### Matching a required band gap within a set of crystals that contain antimony

Target: a band gap of 0.43 eV, within 0.08 eV, among 17 crystals that contain antimony. Each candidate is calculated with HSE06 in VASP, one after the other. Before these calculations, all structures had been relaxed with PBEsol.

The table below gives the known mean atomic mass for every candidate.

| candidate | structure | mean atomic mass (u) |
|---|---|---|
| Al4Ga5InSb10 | Pm | 89 |
| GeSb2Te2Se2 | I-4m2 | 104 |
| InSb | Pmmn | 118 |
| Sn2Sb2Te5 | P-1 | 124 |
| AlGa2Sb2As | Imm2 | 81 |
| AlGa4In3Sb8 | Cm | 102 |
| TiIrSb | half-Heusler | 121 |
| Pb2Sb3AsO12 | P312 | 58 |
| Al6Sb3As2P | Pmm2 | 59 |
| Pb2SbF | P4/mmm | 139 |
| K4Mg4Sb3As | I4mm | 58 |
| KCdSb | P4/nmm | 91 |
| Al4Sb2AsP | Pm | 57 |
| In2SbN | P-4m2 | 91 |
| AlGaIn2Sb4 | Pmm2 | 102 |
| Al2Ga3Sb5 | Cm | 87 |
| ZnSb | Pbca | 94 |

Among crystals that contain antimony, a higher mean atomic mass mostly goes with a smaller band gap, according to earlier results. This guides the choice of candidates.

For Al4Sb2AsP, the first candidate, the result is 1.14 eV. The result is too high, so the next candidate has a higher mean atomic mass: AlGa2Sb2As, with 81 u. It gives 1.03 eV. Since the value is above the target, a crystal with a higher mean atomic mass is chosen next. This is AlGa4In3Sb8, at 102 u, and it gives 0.48 eV. This crystal meets the target of 0.43 eV, found after three runs.